At which biaxial strain in the (0001) plane does the mean nearest-neighbour distance of VN (NiAs type) reach 2.0375 Å, within 0.0010 Å? Calculations with r2SCAN in VASP 6.6.1 are used to answer this. Calculations are available at -3, -2, -1 and 0 % and at no other settings.

We begin at 0 %, where the calculation yields 2.0625 Å. So far the result is too high. It is known that stretching a crystal usually moves its atoms apart, and this points the search toward -2 %. The value there is 2.0461 Å. The linear estimate from the last two runs is about -3.0 %, and the nearest available setting, -3 %, yields 2.0379 Å. That is close enough to the target of 2.0375 Å, so no further run is needed.